Using PET-OMAD-S in UPET, we searched for the share of Cl replaced by F at which the density of RbCl (rock salt) equalled 3.17 g/cm³ within 0.05 g/cm³. Runs could be carried out only at 0, 25, 50, 75 and 100 %, so the search was restricted to these settings.

The search started with a run at 100 %, which gave 3.93 g/cm³.

With the first run at the end of the available range and its result too high, every remaining candidate lay on one side. We took 50 % next and obtained 3.14 g/cm³. With the result inside the tolerance around the target of 3.17 g/cm³, the search finished after two runs.